One at a time, 13 films with (110) faces that contain carbon are calculated with PBE in VASP until one shows a work function of 3.610 eV, within 0.050 eV. Values of the mean nearest-neighbour distance for all candidates are available from earlier calculations and appear below.

```
candidate,crystal structure,film,mean nearest-neighbour distance (Å)
TiC(110),rock salt,12.3 Å,2.114
HfC(110),zinc blende,5.4 Å,2.118
Hf6C5(110),C2/m,4.7 Å,2.158
NbC(110),zinc blende,3.4 Å,2.013
HfTiCN(110),P4/mmm,11.1 Å,2.142
Ta2VC3(110),I4/mmm,6.6 Å,2.105
Zr2HfCN2(110),I4mm,6.9 Å,2.232
TaVC2(110),P4/mmm,6.5 Å,2.098
Ti2CN(110),P4/mmm,10.7 Å,2.076
CaAl2C2(110),P2/m,7.5 Å,2.049
HfNbC2(110),P4/mmm,9.1 Å,2.204
Zr5CN4(110),I4/mmm,4.6 Å,2.219
ZrHf2C3(110),–,"10 Å, Zr at the surface",2.234
```

Earlier results for films with (110) faces that contain carbon show that those with a larger mean nearest-neighbour distance mostly have a smaller work function, which guides the choice among these candidates.

The first candidate is TaVC2(110), and its work function comes out as 3.779 eV. Next, because the value is too high, comes HfC(110), whose mean nearest-neighbour distance of 2.118 Å is larger. Its result is 3.392 eV. A straight line through the last two results puts the target at a mean nearest-neighbour distance of about 2.107 Å. Of those left, Ta2VC3(110) comes nearest (2.105 Å), and it gives 3.658 eV. The crystal thus meets the target within the tolerance, and the search ended.